The task: find among 13 crystals that contain lithium one whose Debye temperature is 187.3 K, within 9.0 K. I worked through the candidates one at a time with MACE-MPA-0 in MACE 0.3.16. Here is the mean atomic mass of each candidate, known in advance:

```
candidate,mean atomic mass (u)
LiFePt2 (P4/mmm),113.2
Li2TaNbO6 (Amm2),38.4
NaLiNb2O6 (Cmmm),31.2
Li6PtPb2 (P-62m),72.3
BaLi2O2 (I4_1/amd),36.6
Li4IBr3 (Pm-3m),49.3
Li2AgBi (Cmcm),82.7
Na7LiSe4 (P-43m),40.3
NaLi6BiO6 (R-3m),26.4
LiPb2BiO6 (R3),72.6
LiMgPt4 (P-6),135.3
LiScPb2O6 (P-31m),56.2
LiMgPtSn (F-43m),86.3
```

For crystals that contain lithium, earlier results show a clear tendency: a higher mean atomic mass mostly comes with a lower Debye temperature. I let this guide the choice.

I began with BaLi2O2 and got 347.5 K.

Since the value is too high, I chose Li2AgBi, with a mean atomic mass of 82.7 u, which is higher. The result is 181.3 K.

So this is the crystal the search was meant to find.